This search looks for the share of Mn replaced by Re that gives Mn2Al (I4/mmm) a mean nearest-neighbour distance of 2.45 Å, allowing 0.01 Å. All runs are done in MACE 0.3.16 with MACE-MPA-0. Runs are possible only at the following settings: 0, 25, 50, 75 and 100 %.

The search starts at 0 %, which gives 2.42 Å.

Because the starting setting lies at the edge of the range and its result is too low, the remaining settings all lie on one side. Of these, 50 % is run next and yields 2.50 Å.

The last two runs define a straight line that meets the target at about 19 %. At 25 %, the nearest setting available, the result is 2.45 Å.

This meets the target of 2.45 Å within the tolerance, and the search is complete after three runs.

The table that follows summarizes every run, in the order in which it was made.

| share replaced (%) | mean nearest-neighbour distance (Å) |
|---|---|
| 0 | 2.42 |
| 50 | 2.50 |
| 25 | 2.45 |